# Adjusting the strain along [010] under uniaxial stress to obtain the required minimum direct gap in TaSbO5 (Pm)

The question addressed here is which strain along [010] under uniaxial stress gives TaSbO5 (Pm) a minimum direct gap of 3.1 eV, to within 0.1 eV. Runs are carried out with GLLB-SC in GPAW. Each structure had already been relaxed with PBE, and these calculations were performed on the resulting geometries. The set of permitted settings is limited to 0, +1.2, +2.4 and +3.6 %, and any run must use one of these.

Run one is made at 0 % and gives 3.6 eV. The first run was made at one end of the range of settings, and its value came out too high. Only settings on one side of it therefore remain, so +1.2 % was run next, giving 3.3 eV. On a linear estimate from the two most recent runs, the target lies near +2.0 %. A run at +2.4 %, the nearest available setting, gives 3.0 eV. The target is reached to within tolerance, and the search ends.